SiGe2Sn (I-42d): setting the volume per atom with the biaxial strain in the (001) plane

The question here is at which biaxial strain in the (001) plane the volume per atom of SiGe2Sn (I-42d) reaches 24.65 Å³, within 0.07 Å³. We answer it with GFN1-xTB calculations in tblite. The available settings are limited to -3, -1.5, 0, +1.5 and +3 %.

The first calculation is done at 0 %. It comes out at 25.19 Å³. Our current value is too high, and stretching a crystal usually gives it more volume. The search therefore moves to −1.5 %, which gives 24.85 Å³.

A linear estimate from the last two runs points to about −2.4 %. The nearest setting we can use is −3 %, and it gives 24.49 Å³. Between the neighbouring settings −3 % and −1.5 %, the results bracket the target of 24.65 Å³, but neither lies within the tolerance. So no available setting works here. The nearest is −3 %, giving 24.49 Å³, and a straight line between the two results suggests the target would be met at about −2.3 %.